To identify which of 9 crystals of three elements has a mean nearest-neighbour distance of 2.1721 Å within 0.0200 Å, we calculate the candidates one at a time with vdW-DF-C09 in SIESTA 5.4.2.

The table collects the mean atomic mass of the candidates, which we know before starting.

| candidate | structure | mean atomic mass (u) |
|---|---|---|
| Ta2AsP | Imm2 | 116.95 |
| B2SbN | P-6m2 | 39.35 |
| Zr2SeS3 | P3m1 | 59.60 |
| Zn2CuO3 | P3m1 | 40.38 |
| MoSnS4 | P3m1 | 57.15 |
| Zr5Al2C3 | R-3m | 54.61 |
| Hf5C2N3 | R-3m | 95.85 |
| MgSnO2 | Imma | 43.75 |
| InPS4 | I222 | 45.67 |

The choice follows a trend from earlier results for crystals of three elements: those with a higher mean atomic mass mostly show a larger mean nearest-neighbour distance.

Starting with MoSnS4, we find a mean nearest-neighbour distance of 2.5043 Å.

This is too high, so we turn to a crystal with a lower mean atomic mass: Zn2CuO3, with 40.38 u, gives 1.9529 Å.

The last two results place the target at a mean atomic mass of about 47.05 u on a straight line. Nearest among the remaining crystals is InPS4 (45.67 u), which gave 2.1699 Å.

With this result, the search finds the crystal that matches the target of 2.1721 Å.